# Control of the mean nearest-neighbour distance of Sc3AlN4 (R-3m) through the strain along [0001] under uniaxial stress

We sought the strain along [0001] under uniaxial stress at which the mean nearest-neighbour distance of Sc3AlN4 (R-3m) reaches 2.1600 Å, within 0.0005 Å. The mean nearest-neighbour distance was calculated with PET-MAD-S 1.6+D3(BJ) in UPET 0.3.1. Only -2.4, -1.6, -0.8 and 0 % are available as settings for the runs.

Starting at -0.8 %, we obtain 2.1631 Å.

It is known that stretching a crystal usually moves its atoms apart. The result so far was too high, so the next setting was -2.4 %. This gave 2.1564 Å.

A straight line through the last two runs reaches the target at about -1.54 %. The nearest available setting is -1.6 %, which gives 2.1597 Å.

The search stops here, since the result matches 2.1600 Å within the tolerance.